# Setting the volume per atom of Ge2PbC (P3m1) by variation of pressure

A search was made for the pressure that brought the volume per atom of Ge2PbC (P3m1) to 19.26 Å³, within 0.03 Å³, using calculations with rev-vdW-DF2 in VASP. Runs were possible only at the following settings: 0, 0.5, 1, 1.5 and 2 GPa.

The first run, at 0 GPa, gave 19.63 Å³. The current value was too high, and because pressure lowers the volume per atom, the search turned to the side this implied. At 1 GPa the result was 19.34 Å³. A straight line through the last two results reached the target at about 1.28 GPa. The nearest available setting was 1.5 GPa, which gave 19.21 Å³. The search therefore found no suitable setting. Of the two neighbouring settings 1 GPa and 1.5 GPa, whose results lay on either side of the target of 19.26 Å³, 1.5 GPa was closer, with 19.21 Å³. Linear interpolation gave an estimate of about 1.31 GPa.